For MgGeO3 (Cmcm), the strain along [010] under uniaxial stress that gives a density of 5.041 g/cm³, within 0.004 g/cm³, is sought with rigid-ion Morse calculations in LAMMPS. Runs can be made at 0, +0.75, +1.5 and +2.25 % and at no other settings.

A first calculation at 0 % yields 5.123 g/cm³. The current value is too high. As stretching a crystal usually lowers its density, the search steps to +1.5 % and obtains 5.070 g/cm³. The last two runs, joined by a straight line, point to about +2.32 %. +2.25 % is the closest available and gives 5.043 g/cm³. That meets the target of 5.041 g/cm³ within tolerance. The search stops here, after three runs.